In this exercise we ask at which share of Al replaced by In the volume per atom of ScAl3O6 (R3) reaches 11.2 Å³, within 0.2 Å³. We answer it with PBEsol calculations in GPAW. The available settings are limited to 0, 33.3, 66.7 and 100 %.

Run one is at 100 % and yields 12.4 Å³.

We began at one end of the range and got a value above the target. The search can only continue in one direction now. Trying 33.3 % gives 10.3 Å³.

A linear estimate from the last two runs puts the target at roughly 62 %. The nearest setting we can use is 66.7 %, which gives 11.2 Å³.

The result falls within the tolerance, so the search is finished after three runs.